# The shear modulus of crystals that contain nitrogen: locating a target value

Among 12 crystals that contain nitrogen, one is to be found whose shear modulus equals 31.71 GPa within a tolerance of 5.00 GPa. The candidates are calculated one after another, with MACE-MPA-0 in MACE. For each candidate, the volume per atom has been calculated previously. These values are collected in the table.

| candidate | volume per atom (Å³) |
|---|---|
| Hf4CN (I-4m2) | 15.9 |
| Mn6ZnHgCN (P4/mmm) | 12.1 |
| Al4Ga4AsP3N4 (R3m) | 16.1 |
| GaIn2N3 (Cm) | 14.5 |
| Hf4CrN5 (I4/m) | 11.2 |
| HfGeN2O (Cc) | 17.1 |
| Cu6PdRhN2 (P4/mmm) | 11.6 |
| HfTiCN (R-3m) | 11.1 |
| Zr2TiN (P6_3/mmc) | 17.0 |
| TiMo3CN3 (P3m1) | 10.1 |
| TaV2CN2 (Amm2) | 9.7 |
| NbCr2WN2 (P4/nmm) | 11.0 |

For crystals that contain nitrogen, earlier results indicate that the shear modulus is mostly lower where the volume per atom is larger. This trend is used in choosing the next candidate. For NbCr2WN2, taken first, the shear modulus comes out as 99.90 GPa. Since the result exceeds the target, the next candidate should have a larger volume per atom. GaIn2N3 is chosen (14.5 Å³), and 61.70 GPa is obtained. This is too high, so a crystal with a larger volume per atom is taken next: Al4Ga4AsP3N4, whose volume per atom is 16.1 Å³. It gives 39.76 GPa. If the last two results are joined by a straight line, the target corresponds to a volume per atom of roughly 16.7 Å³. Among those not yet calculated, Zr2TiN (17.0 Å³) is nearest, and the result is 33.87 GPa. This crystal meets the target within the tolerance, and no further candidates are examined after four runs.